Among 12 crystals that contain phosphorus, one was sought with a minimum direct gap of 1.79 eV, within 0.06 eV. The HSE06 calculations, run in PySCF, took one candidate at a time. The structures used here had first been relaxed with PBEsol.

Before the search, the mean atomic mass was on hand for all candidates:

```
candidate	structure	mean atomic mass (u)
AlGa3AsP3	P3m1	50.50
Ga3AsP2	P3m1	57.67
CdSnP2	I-42d	73.27
Ga2AsP	P-4m2	61.34
Al2AsP	P3m1	39.96
Ga2AsP	P3m1	61.34
GaAlP2	P-4m2	39.66
Al3P2N	P3m1	26.15
Al4AsP3	Amm2	34.47
In2AsP	P3m1	83.88
In4AsP3	Amm2	78.39
KSnP	P6_3mc	62.93
```

Among crystals that contain phosphorus, a higher mean atomic mass had mostly gone together with a smaller minimum direct gap in earlier results. The search made use of this. The calculation for In4AsP3, the first candidate, gave 0.96 eV. The value was too low, pointing to a lower mean atomic mass. The next candidate, Ga3AsP2 with 57.67 u, gave 2.00 eV. That was too high, so the next candidate had a higher mean atomic mass: KSnP, with 62.93 u. It gave 1.66 eV. That was too low, so the next candidate had a lower mean atomic mass: Ga2AsP (P-4m2), with 61.34 u. It gave 1.82 eV. The search stopped at Ga2AsP (P-4m2), whose value of 1.82 eV met the target. It had taken four runs.